Setting the band gap of MoS2 (R3m) through the choice of pressure

Which pressure gives MoS2 (R3m) a band gap of 1.14 eV, within 0.01 eV? Runs with GLLB-SC in GPAW settle it. All crystal structures had been relaxed with PBE+D3(BJ) before these calculations. No setting other than 0, 0.5, 1 and 2 GPa can be run.

Starting point: 0 GPa, giving 1.20 eV. The first run used an end setting of the range and its result was too high, so only settings on one side remain. The next is 1 GPa, which gives 1.08 eV. A linear estimate based on the last two runs gives about 0.50 GPa. The closest setting available is 0.5 GPa, with 1.14 eV. The result is close enough to 1.14 eV, and the search ends here.